## Finding the volume per atom that gives Mg (fcc) a chosen pressure

The task: find the volume per atom at which Mg (fcc) has a pressure of 3.5 GPa, to within 0.3 GPa. We compute with RPBE in the unnamed code. Only 21.977, 22.607, 24.843, 25.799 and 26.754 Å³ are available as settings for the runs.

The first run, at 25.799 Å³, gives −2.2 GPa. We know that a smaller volume means a higher pressure. With the current value too low, this points to 22.607 Å³, which yields 2.0 GPa. Through the last two results, a straight line hits the target near 21.47 Å³. At 21.977 Å³, the nearest setting we can use, we get 3.3 GPa. The result meets the target 3.5 GPa within the tolerance, and we stop here after three runs.